Target: a volume per atom of 9.669 Å³ for AlInO3 (cubic perovskite), tolerance 0.020 Å³. Variable: pressure. Calculations: PBEsol in VASP. The set of permitted settings is 0, 2, 4, 6 and 8 GPa. Runs outside this set are not possible.

A first calculation at 0 GPa returns 9.945 Å³. The current value is too high. Since pressure lowers the volume per atom, the next run uses 2 GPa. It gives 9.848 Å³. By a linear estimate, the target lies at about 5.7 GPa. Running at the nearest available setting, 6 GPa, gives 9.664 Å³. This is within tolerance of the target, and the search ends.